Search over share of P replaced by Sb for a chosen lattice parameter b of Al3In3As2P4 (Cm)

The question here is which share of P replaced by Sb brings the lattice parameter b of Al3In3As2P4 (Cm) to 4.204 Å, within 0.020 Å. I ran PBE in CP2K 2026.2 to find it. The available runs cover 0, 25, 50, 75 and 100 % and nothing in between.

I start at 0 % and get 4.105 Å.

My first run used a setting at one end of the available range, and the value came out too low. That left only the settings on one side. I ran 25 % next, and it gave 4.197 Å.

That is close enough, so no further runs were needed.